Target: a defect formation energy of 4.1 eV within 0.1 eV. Candidates: 9 indium vacancies. Calculations: PET-OMat-S+D3(BJ), UPET, one at a time.

For each candidate, the maximum shift of a host atom is already available from earlier calculations:

| candidate | crystal structure | defect | max. shift of a host atom (Å) |
|---|---|---|---|
| Sc5In2N7 | C2/m | In vacancy, cell of 27 atoms | 0.1 |
| GaInP2 | P3m1 | In vacancy, cell of 35 atoms | 0.5 |
| AlGaIn2N4 | Pc | In vacancy (site 2 of 2), cell of 31 atoms | 0.8 |
| GaInAsP | P3m1 | In vacancy, cell of 35 atoms | 0.4 |
| AlIn5P6 | P-4m2 | In vacancy (site 3 of 3), cell of 23 atoms | 0.3 |
| InS | R3m | In vacancy (site 2 of 2), cell of 27 atoms | 1.3 |
| Ga3In3As5P | P3m1 | In vacancy (site 3 of 3), cell of 35 atoms | 0.5 |
| GaIn3Se3S | P3m1 | In vacancy (site 1 of 3), cell of 31 atoms | 1.3 |
| Sc2AlIn2N5 | R3m | In vacancy (site 2 of 2), cell of 39 atoms | 0.1 |

Earlier results for indium vacancies show that those with a larger maximum shift of a host atom mostly have a lower defect formation energy. This guides the choice among the candidates.

For the In vacancy in GaInP2, the first candidate, the defect formation energy is 3.6 eV.

Below the target, so the choice moves to a smaller maximum shift of a host atom. The In vacancy in AlIn5P6 (0.3 Å) gives 4.1 eV.

The result matches the target 4.1 eV, so this is the crystal looked for. The search stops after two runs.